We look for the pressure that brings the band gap of BaClF (half-Heusler) to 6.55 eV, allowing a deviation of 0.03 eV. The runs are LDA calculations carried out in SIESTA 5.4.2. Calculations are available only at 0, 2, 4 and 8 GPa, so the answer has to be chosen from among these settings.

We begin at 0 GPa and obtain 6.03 eV.
We started at one end of the available settings, and the value there is too low. Only the settings on the opposite side can help, so the next run uses 4 GPa and yields 6.34 eV.
Taking the last two runs as points on a straight line puts the target at roughly 6.7 GPa. Running at 8 GPa, as near to that as the settings allow, gives 6.56 eV.
This is within the tolerance, so the search ends here after three runs.